The aim was to find the share of S replaced by Se for which HgS (zinc blende) has a density of 7.68 g/cm³, to a tolerance of 0.02 g/cm³. Calculations were carried out with PBEsol in VASP. Runs are available at 0, 25, 50, 75 and 100 % and at no other settings.

An initial calculation at 50 % returned 7.81 g/cm³. The result lies above the target. To establish the trend, a second point was calculated at 100 %, giving 8.00 g/cm³.

From a linear estimate through the last two runs, the target should be reached at roughly 16 %. At 25 %, the closest accessible setting, the value was 7.69 g/cm³. The result is within the tolerance, and no further runs were needed. In total the search took three runs.